Which of the crystals of space group R3m that contain carbon has the wanted elastic constant C11

Among 14 crystals of space group R3m that contain carbon, which one reaches an elastic constant C11 of 238 GPa, to within 9 GPa? Candidates are calculated one by one with PET-MAD-S 1.6 in UPET.

The volume per atom of each candidate is known from earlier calculations and is listed below.

```
candidate,volume per atom (Å³)
HfMoSiC,14.09
HfTa2WC4,11.18
ZrHfAl4C5,11.92
Si7C3,13.43
Ti4WC2N3,9.89
ZrNbC,15.68
Hf2Mo2C3,12.52
VWCN,9.69
Si4GeSn3C8,12.67
VGaC2,12.01
NbSi3C4,11.26
HfWMoC2,12.47
HfTi4CN4,10.13
HfNb4C2N3,11.28
```

For crystals of space group R3m that contain carbon, earlier results suggest that a larger volume per atom mostly goes with a lower elastic constant C11, and the choice of candidates follows this. VGaC2 is calculated first and gives 284 GPa. Above target. The next choice is Si4GeSn3C8, with a larger volume per atom of 12.67 Å³, giving 378 GPa. Si4GeSn3C8 does not follow the rule of thumb: its result moved away from the target. So volume per atom is not the whole story. The search goes on. Since the value is too high, a larger volume per atom is needed. ZrNbC has 15.68 Å³ and gives 236 GPa. So this is the crystal that fits the target of 238 GPa. The search ends after three runs.